# Finding the biaxial strain in the (0001) plane that gives NbVCN (P3m1) the wanted in-plane stress

At which biaxial strain in the (0001) plane does the in-plane stress of NbVCN (P3m1) come to -17.218 GPa, within 2.000 GPa? We answer this with calculations using r2SCAN in VASP 6.6.1. The settings available for the runs were -3, -1.5, +1.5 and +3 %, and no others.

The search begins at +1.5 %, with a result of 9.780 GPa. The value so far is too high. Since more stretching needs more tensile stress, the next setting should lie on the side that corrects this, so we try -3 %, which gives -23.163 GPa.

The straight line through the last two points meets the target at roughly -2.2 %. At -1.5 %, the closest available setting, the result is -10.947 GPa. The results for -3 % and -1.5 %, two neighbouring settings, bracket the target of -17.218 GPa, but each lies outside the tolerance. The nearest is the one for -3 %, which gives -23.163 GPa. A straight line between the two results crosses the target at about -2.3 %.